This search goes through 13 crystals that contain fluorine to find one with a minimum direct gap of 8.83 eV, within 0.20 eV. Candidates are calculated one by one with HSE06@PBE, using GPAW. All structures had first been relaxed with PBE. The properties were then calculated with another method. For every candidate, the mean atomic mass is already known. It is listed in the table below.

```
candidate,structure,mean atomic mass (u)
CsTlIF2,Imm2,100.4
CaMgF4,Cmc2_1,23.4
CsCdIF2,Pmmm,82.0
CsRbHfF6,P3m1,56.8
SrClF,P4/nmm,47.4
CsTlAs2F12,P-1,44.7
LiF,wurtzite,13.0
PbF2,fluorite,81.7
CsTlClF2,Imm2,82.1
RbBiF6,R-3,51.1
CsMgF3,cubic perovskite,42.8
Cs2IF,R-3m,102.9
MgPbF4,Pmn2_1,51.2
```

To decide which candidate to try, we use what is known about crystals that contain fluorine. Earlier results show that those with a higher mean atomic mass mostly have a smaller minimum direct gap.

1. The first candidate is Cs2IF. Its minimum direct gap comes out as 4.50 eV.
2. This is too low, so the next candidate should have a lower mean atomic mass. We take RbBiF6, whose mean atomic mass is 51.1 u. It gives 5.06 eV.
3. The result is below the target. The next choice is a crystal with a lower mean atomic mass: CaMgF4, at 23.4 u. It gives 8.90 eV.

No further crystals need to be checked, because this result is within the tolerance. This crystal is the one that was looked for.